Using r2SCAN in VASP 6.6.1, we looked for the pressure at which the mean nearest-neighbour distance of ReB2 (P6_3/mmc) comes to 1.9569 Å, allowing a deviation of 0.0005 Å. The available runs are restricted to 0, 1.5, 3 and 6 GPa, and intermediate settings were not computed.

Starting at 0 GPa, we obtain 1.9585 Å.

Given that pressure usually brings the atoms closer together, a value that is too high points toward 1.5 GPa, and the run there gave 1.9558 Å. The neighbouring settings 0 GPa and 1.5 GPa bracket the target of 1.9569 Å, but both results fall outside the tolerance, and the search stops without a match. The nearest result is 1.9558 Å at 1.5 GPa. Joining the two results by a straight line gives about 0.9 GPa for the target.